## Reaching a chosen minimum direct gap in ZnHgSeS (R3m) by adjusting the biaxial strain in the (0001) plane

Using GPAW at the HSE06@PBE level, we search for the biaxial strain in the (0001) plane that brings the minimum direct gap of ZnHgSeS (R3m) to 1.004 eV within 0.010 eV. All structures had previously been relaxed at the PBEsol level. The accessible settings are limited to -1.5, 0, +1.5 and +3 %.

Starting from +1.5 %, the result is 1.175 eV.

The value exceeds the target. Since a single run gives no direction, we try +3 % next, obtaining 1.005 eV.

This lies within the tolerance of the target, so the search ends after two runs.